### Finding a crystal with a given volume per atom among crystals that contain bromine

The question was which of 8 crystals that contain bromine came to a volume per atom of 21.5 Å³, within 0.8 Å³. Candidates were calculated one after the other with PET-OMat-S in UPET.

Known beforehand, the mean atomic mass of each candidate is listed below.

```
candidate	structure	mean atomic mass (u)
CsGeI2Br	Pmm2	108
PbHBrO	Pnma	76
Ti2PBr	P-6m2	52
CsMgBr3	P6_3/mmc	79
MoSBr	F-43m	69
Ca2SnPBr3	P4/mmm	67
VCuBr2F	P2/m	59
RbPbBr3	cubic perovskite	106
```

Previous results for crystals that contain bromine had shown that the volume per atom was mostly larger where the mean atomic mass was higher. This was used to pick candidates.

Run 1 was on RbPbBr3. The volume per atom came to 42.8 Å³.

The last result was above the target. Next was VCuBr2F, chosen for its lower mean atomic mass of 59 u, and it gave 21.5 Å³.

Its result lay within the tolerance, so this was the crystal looked for. The search ended after two runs.